# Reaching a target mean nearest-neighbour distance in PdTe2 (CdI2 type) by varying the thickness of a film with (10-10) faces

This study searches for the thickness of a film with (10-10) faces that brings the mean nearest-neighbour distance of PdTe2 (CdI2 type) to 2.6860 Å, to within 0.0008 Å, using PET-MAD-S 1.6 calculations in UPET 0.3.1. Runs can be performed at 7.1, 10.6, 14.2 and 17.7 Å, and at no settings in between.

Starting from 7.1 Å, the first result is 2.6702 Å.

The opening run sat at one end of the available settings, and the value it produced was too low. The remaining candidates all lie on one side, so 14.2 Å comes next. Its result is 2.6826 Å.

Moving on in the same direction, the next run at 17.7 Å yields 2.6864 Å, as the previous step was not large enough.

The value is close enough to the target, and the search ends after three runs.